We sought the biaxial strain in the (100) plane at which the volume per atom of Co4NiCu5 (Cm) reached 11.68 Å³ to within 0.03 Å³, using EAM calculations in LAMMPS 22 Jul 2025. Only the settings -1.2, 0, +1.2 and +2.4 % were accessible to the calculations.

A first run at +2.4 % gave 11.83 Å³. 0 % came next and gave 11.50 Å³. It was chosen because the value had been too high and stretching a crystal usually gives it more volume. From a straight line through the last two points, the target lay at about +1.3 %. The run at +1.2 %, the nearest setting, gave 11.66 Å³. The value was within the tolerance, which ended the search.